**Search among films that contain lead for a chosen band gap**

Question: which of 16 films that contain lead has a band gap of 1.66 eV, within 0.10 eV? Method: PBEsol in GPAW 26.7.0, one candidate per run. Earlier calculations give the mean nearest-neighbour distance of each candidate. They are listed below.

```
candidate        crystal structure                     film  mean nearest-neighbour distance (Å)
SnPbTe2(110)                P4/mmm                   12.7 Å                                 2.99
LiPb(110)                CsCl type                    7.4 Å                                 3.04
PbBr2(100)                  rutile                   14.1 Å                                 2.89
PbSe(001)                rock salt                    9.1 Å                                 2.96
PbS(110)                 rock salt                   10.4 Å                                 2.83
Ba2PbO4(001)                I4/mmm                    6.6 Å                                 2.35
SnPb2Se3(100)               I4/mmm                    6.4 Å                                 2.93
InPb(010)                        –  10 Å, In at the surface                                 3.23
Pb3SeS2(11-20)               P-3m1                    4.2 Å                                 2.71
Sn2PbSe3(11-20)              P-3m1                    8.5 Å                                 2.78
CdPb(11-20)                WC type                    8.5 Å                                 3.05
CdPbTeSe(11-20)               P3m1                   11.6 Å                                 2.71
ScPb2Se3(001)                    –   8 Å, Pb at the surface                                 2.78
Pb5TeSe4(100)                 C2/m                    6.3 Å                                 2.85
PbBrF(100)                  P4/nmm                    4.1 Å                                 2.50
PtPb(10-10)              NiAs type                   11.2 Å                                 2.76
```

Earlier data on films that contain lead link the mean nearest-neighbour distance to the band gap. A larger mean nearest-neighbour distance there mostly means a smaller band gap. This directs the search. Starting with PtPb(10-10) gives 0.00 eV. Too low. Ba2PbO4(001) is chosen next for its smaller mean nearest-neighbour distance of 2.35 Å. The result is 1.62 eV. This crystal is the match. The search took two runs.